For GaInSe2 (P3m1), the strain along [11-20] under uniaxial stress is sought at which the minimum direct gap amounts to 0.621 eV, with a tolerance of 0.020 eV. Calculations with r2SCAN+rVV10 in VASP 6.6.1 serve to find it. Relaxation of the crystal structures had been carried out with rev-vdW-DF2 before the present calculations were made. The settings open to calculation are restricted to -3, -1.5, 0, +1.5 and +3 %.

The first run, at 0 %, gives 0.722 eV. The value obtained is too high. To establish which way to go, a further run is carried out at −1.5 %, which yields 0.826 eV. From a straight line through the two most recent results, the target is expected at about +1.5 %. At +1.5 %, the closest setting available, 0.613 eV is obtained. With this result the target of 0.621 eV is reached within the tolerance, and the search is ended.